The aim is to find, among 9 crystals of two elements, a crystal whose c-axis Drude plasma energy is within 0.20 eV of 6.78 eV. Each candidate is calculated in turn with r2SCAN in the unnamed plane-wave code.

Values of Fermi velocity for all candidates, taken from earlier calculations, are as follows.

```
candidate  structure  mean Fermi velocity (×10⁵ m/s)
In2Co         P4/mmm                            5.09
NbPt2         I4/mmm                            5.06
TiMo2      CdI2 type                            4.07
InPd         WC type                            8.13
LaO2          I4/mmm                            5.41
ZrN        NiAs type                            6.32
In2Ir         P4/mmm                            8.61
Ti3W          P4/mmm                            3.00
Zr2N       CdI2 type                            2.69
```

Since earlier results for crystals of two elements show that a higher Fermi velocity mostly goes with a higher c-axis Drude plasma energy, the choice follows this trend. First, Ti3W is calculated, giving 4.16 eV. Being too low, the result calls for a higher Fermi velocity. ZrN, with 6.32 ×10⁵ m/s, gives 6.64 eV. The search therefore ends here, with this crystal as the one sought.